Goal: the strain along [010] under uniaxial stress at which the volume per atom of BaCaCd4Sb4 (P2/m) reaches 32.090 Å³, within 0.030 Å³. Calculations use PBE in the unnamed code. Calculations can be done for 0, +1.5, +3 and +4.5 % and for no other settings.

The search starts at 0 %, which gives 31.471 Å³. Stretching a crystal usually gives it more volume. The value so far is too low. So +1.5 % is tried next. It gives 31.674 Å³. Drawing a straight line through the two latest runs points to about +4.6 %. So the next run is at +4.5 %, which gives 32.094 Å³. This lies within the tolerance. The search ends.